### Screening point defects in crystals that contain tellurium for a target change in volume per atom

Question: which of 11 point defects in crystals that contain tellurium has a change in volume per atom of 2.16 %, within 0.20 %? The change in volume per atom is calculated for one candidate at a time with r2SCAN in VASP 6.6.1.

Known distance to the site's neighbours per candidate, taken from previous calculations:

| candidate | crystal structure | defect | mean distance to neighbours (Å) |
|---|---|---|---|
| Mg4TeS3 | P3m1 | 16.7% Cl | 2.806 |
| Zn2Cd3Te5 | Imm2 | 10% Cl | 2.867 |
| ThGeTe | I4/mmm | 25% Sn | 3.107 |
| CdHgTeSe | Pmm2 | 25% Sb | 2.750 |
| GaIn3Te3Se | Cm | 16.7% I | 3.168 |
| GaAgTe2 | I-42d | Ti-doped, cell of 32 atoms | 2.687 |
| Cd2TeSe | R3m | Au-doped, cell of 28 atoms | 2.677 |
| LiGaTe2 | I-42d | Ge-doped, cell of 40 atoms | 2.746 |
| Zn5CdTe6 | Cm | 10% Li | 2.673 |
| HgTe | zinc blende | 12.5% As | 2.582 |
| Mg2TeSe | Pmn2_1 | S-doped, cell of 32 atoms | 2.485 |

For point defects in crystals that contain tellurium, distance to the site's neighbours and change in volume per atom have mostly risen together in earlier results: a larger distance to the site's neighbours, a larger change in volume per atom. Candidates are picked accordingly.

1. Run 1: Au-doped Cd2TeSe. Result -1.08 %.
2. A larger distance to the site's neighbours should raise the result. Candidate ThGeTe with 25% Sn (3.107 Å) gives 2.19 %.

The target was 2.16 %, and this crystal meets it. Search stopped after two runs.